Goal: pick, from 9 crystals of three elements, a crystal with a band gap of 1.189 eV within 0.100 eV. The band gap comes from PBE+D3(BJ) runs in SIESTA, one candidate at a time. For each candidate, the formation energy is known from earlier calculations and appears in the following table.

```
candidate  structure  formation energy (eV/atom)
Si2SeS3           Cm                       -0.65
GaAgCl4         C2/m                       -0.99
RbK5Cl6         C2/m                       -2.29
Cd4SO3         P-43m                       -0.93
Ga4InAs5         R3m                       -0.29
Cd7Se6S         Imm2                       -0.56
Al8As3P5          Pm                       -0.52
Mg4CdS5          R3m                       -1.35
ZnGa2Se4        Aem2                       -0.61
```

Earlier results for crystals of three elements show that a higher formation energy mostly goes with a smaller band gap. This guides the choice of the next candidate.

First, Cd7Se6S yields 0.727 eV. The result falls short of the target. We move to a lower formation energy and take Si2SeS3 (-0.65 eV/atom), which yields 2.293 eV. To bring the value down, we pick a crystal with a higher formation energy, ZnGa2Se4 at -0.61 eV/atom. It gives 1.247 eV. That result matches the target within the tolerance, and this crystal is the one the search looks for.